For Sn2Pb5Se2S5 (R3m), I look for the biaxial strain in the (10-10) plane that brings the density to 6.64 g/cm³, with a tolerance of 0.02 g/cm³. Each run is a PBE calculation in VASP. For this question, I am limited to -1.5, 0, +1.5 and +3 %.

A run at 0 % comes first, and it yields 6.91 g/cm³. My result is too high at this point. Since stretching a crystal usually lowers its density, the next setting should be +1.5 %. It gives 6.80 g/cm³. Fitting a straight line through the two latest runs, I estimate +3.7 %. At +3 %, the closest setting available, the value is 6.65 g/cm³. This is within the tolerance, so the search ends here.